Selection from crystals that contain magnesium by band gap

The aim is to identify, among 16 crystals that contain magnesium, one with a band gap of 2.882 eV (within 0.200 eV), calculating candidates one after another with PBE in CP2K.

Earlier calculations provide the volume per atom of each candidate, as given in the table below.

| candidate | structure | volume per atom (Å³) |
|---|---|---|
| Li2MgGe2Sn | R3m | 22.2 |
| MgCuF3 | P2/m | 13.7 |
| Mg2GeO4 | P-3m1 | 11.7 |
| MgSc | R-3m | 24.4 |
| CaMgO2 | R-3m | 12.0 |
| CaMgH4 | I4_1md | 12.6 |
| MgTaZnRe | F-43m | 16.3 |
| MgCu2Sn | P6_3/mmc | 17.2 |
| MgAl | R-3m | 19.9 |
| Mg3Ni3As4 | P-43m | 19.2 |
| Mg4ZrHfO8 | C2/m | 12.2 |
| Mg2TeS | R-3m | 22.7 |
| CaMg2Bi2 | P-3m1 | 31.2 |
| Mg3SeS2 | Immm | 19.2 |
| MgAg | CsCl type | 18.8 |
| RbMgScN2 | P-4m2 | 20.7 |

Since, for crystals that contain magnesium, a larger volume per atom has mostly been found together with a smaller band gap, this trend served as a guide for the choice.

1. First in line is Li2MgGe2Sn, yielding 0.000 eV.
2. Since the value falls short, a candidate with a smaller volume per atom comes next. That is CaMgO2 (12.0 Å³), which gives 4.060 eV.
3. Too high. A crystal with a larger volume per atom is chosen, MgCu2Sn (17.2 Å³), and gives 0.000 eV.
4. A straight line through the last two results puts the target at a volume per atom of about 13.5 Å³. Of the remaining candidates, MgCuF3 comes nearest (13.7 Å³) and gives 1.472 eV.
5. Since the value is below the target, the next choice is Mg4ZrHfO8, whose volume per atom is smaller at 12.2 Å³. The result is 4.096 eV.
6. Next, CaMgH4 is chosen, since its volume per atom of 12.6 Å³ lies nearest to 12.9 Å³, where a straight line through the last two results meets the target. It gives 2.767 eV.

Because this result lies within the tolerance, this crystal is the one sought, identified after six runs.